For PtP2 (Pa-3), we look for the biaxial strain in the (001) plane that brings the band gap to 1.004 eV, within 0.020 eV. The runs are done with PBEsol in VASP. Runs can only be done at -1.5, 0, +1.5 and +3 %. Nothing in between is available.

At 0 %, the first calculation yields 1.181 eV. The value is above the target. To find the direction, a second run is made at +3 %, giving 0.832 eV. A straight line through the last two runs reaches the target at about +1.5 %. The nearest available setting is +1.5 %, which gives 1.003 eV. The target of 1.004 eV is met within the tolerance, and the search finishes after three runs.